### A screen of crystals that contain silver by bulk modulus

The target is a bulk modulus of 61.4 GPa, within 4.0 GPa. There are 11 crystals that contain silver to choose from. Candidates are calculated one by one, using PET-OMAD-S in UPET 0.3.1. The table below shows the volume per atom for each candidate. These values come from earlier calculations.

```
candidate,volume per atom (Å³)
SrAgP (P6_3/mmc),22.5
BaAgAs (P-6m2),27.1
Cu3Ag2Pt (Cm),13.9
Ag3Pd (Cu3Au type),16.0
ZnAl4Ag2Pd (Amm2),15.6
Cu2AgRu (P3m1),13.3
Cu2AgSn (Pmn2_1),15.3
LaAg (CsCl type),26.7
CuAg5Sn6 (R-3),21.8
AlAg (P4/mmm),16.3
Zn2InAgSe4 (I-42m),24.7
```

Earlier results cover crystals that contain silver. In them, the bulk modulus is mostly lower where the volume per atom is larger. This helps decide which candidate to try. The search begins with BaAgAs. The bulk modulus is 48.9 GPa. The result is below the target. A crystal with a smaller volume per atom is needed. Zn2InAgSe4 has a volume per atom of 24.7 Å³, and it gives 57.6 GPa. This crystal meets the target of 61.4 GPa. The search is complete.